The aim of this part is to find the strain along [001] under uniaxial stress at which the density of NiSi (Pmmn) reaches 6.40 g/cm³, to within 0.01 g/cm³, using PBEsol calculations in VASP. Only the settings -4.5, -3, -1.5 and 0 % were available for the runs.

I started with a run at -4.5 %, which gives 6.48 g/cm³. It is known that stretching a crystal usually lowers its density. As the current value was too high, this pointed towards -3 %, and that run returned 6.44 g/cm³.

From a linear estimate based on the last two runs, the target should be reached at about -1.5 %. Running at the nearest available setting, -1.5 %, gives 6.40 g/cm³. As this falls within the allowed deviation from 6.40 g/cm³, the search stopped here, having taken three runs in total.

The table below lists all of the runs described above, in the order in which they were carried out.

| strain (%) | density (g/cm³) |
|---|---|
| -4.5 | 6.48 |
| -3 | 6.44 |
| -1.5 | 6.40 |